Among 13 crystals that contain lead, we look for a minimum direct gap of 3.361 eV, within 0.100 eV. Calculations with PBE0@PBE in GPAW test the candidates one after another. The geometry was not relaxed here. That step used PBE beforehand.

The table lists the known mean atomic mass of each candidate:

```
candidate,mean atomic mass (u)
Nb2Pb4O9 (P-3m1),77
Na6PbO5 (I4mm),35
Ga2PbO4 (Ama2),59
SnPbCl4 (R-3m),78
PbBPF10 (P-62m),34
Ag2PbO2 (C2/c),91
Si5PbN8 (I-4),33
SrZr2PbO6 (Pmm2),57
Al2SnPbO6 (R3),48
ZnHgPb6Se8 (P2/m),134
Pb8Te3Se3S2 (Pm),146
ZrPbSeO2 (P4mm),82
Rb6PbO5 (I4mm),67
```

A rule from earlier results applies to crystals that contain lead. Those with a higher mean atomic mass mostly have a smaller minimum direct gap. So the mean atomic mass guides the choice.

1. For PbBPF10, the first candidate, the calculation gives 9.029 eV.
2. That is too high. So a crystal with a higher mean atomic mass comes next: ZnHgPb6Se8, whose mean atomic mass is 134 u. It gives 1.891 eV.
3. Too low. We move to a lower mean atomic mass and pick Ag2PbO2 (91 u). The result is 3.431 eV.

With 3.431 eV, Ag2PbO2 meets the target. In total, three runs were made.